### Among crystals that contain lutetium, a crystal with a given band gap

One at a time, 10 crystals that contain lutetium are calculated with PBE+D3 in GPAW 26.7.0 until one shows a band gap of 3.4 eV, within 0.2 eV. Prior to the calculations, PBE was used to relax the crystal structures. Each candidate's mean atomic mass is known beforehand and appears in the table below.

\begin{tabular}{lrr}
\hline
candidate & structure & mean atomic mass (u) \\
\hline
LuGaO3 & R32 & 59 \\
KLuTeSe & Pmm2 & 105 \\
RbLuTeSe & Pmm2 & 117 \\
CsLuS2O8 & C2/m & 42 \\
LuInCu2 & Heusler & 104 \\
La2LuAl3O9 & Cmmm & 45 \\
LuAuSeS & R3m & 121 \\
CsLuTeSe & Pmm2 & 129 \\
Lu2AlGaO6 & R3 & 54 \\
LuAlO3 & R32 & 50 \\
\hline
\end{tabular}

The choice is guided by earlier results for crystals that contain lutetium: in these, a higher mean atomic mass mostly comes with a smaller band gap.

1. First comes KLuTeSe, with a band gap of 1.8 eV.
2. That is too low, so a crystal with a lower mean atomic mass comes next: LuGaO3, whose mean atomic mass is 59 u. It gives 2.8 eV.
3. Since the result is too low, the next candidate has a lower mean atomic mass. This is La2LuAl3O9, at 45 u, and it gives 3.3 eV.

Since this is within the tolerance of the target value, this crystal is the one that was looked for, found after three runs.